Finding the biaxial strain in the (001) plane that sets the minimum direct gap of BaZr2PbO6 (Amm2)

Question: at which biaxial strain in the (001) plane does the minimum direct gap of BaZr2PbO6 (Amm2) reach 3.750 eV, within 0.020 eV? We answer this with PBEsol calculations in Quantum ESPRESSO 7.5. Runs can be done at 0, +1.5, +3 and +4.5 % and nowhere else. Any answer has to come from one of these settings.

Run 1 is at +1.5 % and gives 3.669 eV. The result lies below the target. A second run at 0 % should show the direction. It gives 3.752 eV. This matches 3.750 eV within the tolerance. No further runs are needed. For exactly 3.750 eV, interpolation gives a setting of about +0.04 %.